The study searches 12 crystals of space group Cm that contain phosphorus for one with a Young's modulus of 64.55 GPa, within 7.00 GPa. We compute the Young's modulus for one candidate after another, using PET-MAD-S 1.6 in UPET 0.3.1.

From earlier calculations, the formation energy of each candidate is known:

```
candidate,formation energy (eV/atom)
Al5SbAs3P,-0.54
Ga2In2Sb2AsP,-0.24
AlGa2AsP2,-0.56
GaIn4BAs3P3,-0.26
Al6SbAs3P2,-0.56
In5SbAs3P,-0.33
Nb6AsP5,-1.05
Ga5SbAs3P,-0.40
TaWMoP3,-0.68
Al2PN,-0.98
In4AsP3,-0.37
Ga6Sb4AsP,-0.29
```

The search draws on earlier results for crystals of space group Cm that contain phosphorus, in which the Young's modulus is mostly lower where the formation energy is higher.

For TaWMoP3, the first candidate, we obtain a Young's modulus of 296.19 GPa. Too high. The next candidate, Ga2In2Sb2AsP, has a higher formation energy (-0.24 eV/atom) and yields 69.04 GPa. This crystal is the one the search looks for, so it ends here.